# Dependence of the volume per atom of Si3Sn (R3m) on strain along [11-20] under uniaxial stress

This search determines the strain along [11-20] under uniaxial stress that brings the volume per atom of Si3Sn (R3m) to 24.278 Å³ (tolerance 0.008 Å³). Each run is a GFN1-xTB calculation in tblite. Runs are available only at 0, +0.5, +1 and +1.5 %.

The first run, at 0 %, gives 24.122 Å³. The current value is too low, and stretching a crystal usually gives it more volume. This points to +1 % as the next setting. It gives 24.226 Å³. The last two results, joined by a straight line, point to about +1.50 %. We run the nearest available setting, +1.5 %, and obtain 24.278 Å³. The search is complete after three runs, since this value is within the tolerance.